**Selecting from crystals that contain magnesium by longitudinal speed of sound**

Which of 11 crystals that contain magnesium has a longitudinal speed of sound of 4.505 km/s, within 0.200 km/s? The search answers this by calculating one candidate at a time with SevenNet-0 in SevenNet.

Previous calculations provide the volume per atom of all candidates. The table below lists them.

| candidate | structure | volume per atom (Å³) |
|---|---|---|
| MgCd4HgSeS5 | Cm | 26.504 |
| Mg2Zn3O5 | R3m | 12.360 |
| MgZnGe2O6 | R3 | 10.220 |
| Mg4SiSnO8 | F-43m | 10.716 |
| MgSiO3 | R-3 | 9.078 |
| MgZnCd2S4 | R3m | 23.841 |
| MgGa2Se4 | I-4 | 26.206 |
| MgZnIn4O8 | F-43m | 13.274 |
| Mg3HgS4 | P3m1 | 24.080 |
| MgZnGa4O8 | F-43m | 10.804 |
| Mg4Si2GeSnN8 | P1 | 11.968 |

The choice of candidates is guided by earlier results. For crystals that contain magnesium, those with a larger volume per atom mostly have a lower longitudinal speed of sound.

Candidate 1 is Mg2Zn3O5, with a longitudinal speed of sound of 6.361 km/s.

The result is too high. So the search turns to a larger volume per atom. The choice is MgZnCd2S4, at 23.841 Å³. Its result is 4.609 km/s.

This value is close enough to the target. No further crystal is checked.